The question was at which share of Zn replaced by Cd the band gap of ZnTe (wurtzite) would be 1.793 eV, with a tolerance of 0.040 eV. It was answered by runs with HISS+SOC in the unnamed plane-wave code. Structural relaxation had been carried out earlier with a different method, r2SCAN. Only the settings 0, 16.7, 66.7, 83.3 and 100 % were open to calculation.

A first calculation at 100 % yielded 1.574 eV.

At the outermost setting, the first run had returned a value below the target. The search continued on the one remaining side with 83.3 %, which gave 1.641 eV.

A linear estimate from the last two runs gave about 45 %, and the calculation was therefore made at 66.7 %, the nearest setting, yielding 1.775 eV.

This was within the tolerance, and the search ended.